## Band gap of Se2C (P4_2/mnm) as a function of pressure

The question addressed here is at which pressure the band gap of Se2C (P4_2/mnm) comes to 2.946 eV within 0.030 eV. Calculations with HSE06+D3 in VASP provide the answer. Runs can be carried out at 0, 0.5, 1 and 1.5 GPa, and at no other setting.

Starting at 0 GPa, the calculation returns 3.275 eV.

The value from the first run, made at the end of the available range, is too high. The search accordingly moves to the settings that remain on one side, beginning with 1 GPa, which gives 2.787 eV.

By a linear estimate through the last two points, the target lies at about 0.67 GPa. The next run therefore uses 0.5 GPa and gives 2.965 eV.

This value lies within the tolerance of the target, so the search stops here.